Calculations with revPBE+D3(BJ) in CP2K are used to find the strain along [001] under uniaxial stress that brings the minimum direct gap of GaAlN2 (P-4m2) to 2.969 eV within 0.005 eV. Calculations are available only at the following settings: -3, -2, -1 and 0 %.

The search begins at 0 %, which gives 2.935 eV. The first run used the setting at one end of the available range, and its result was too low. Only settings on one side therefore remain, and the next run uses -1 %. It gives 2.972 eV. The result is close enough to the target, and the search stops after two runs. If interpolated between the runs, exactly 2.969 eV would correspond to approximately -0.92 %.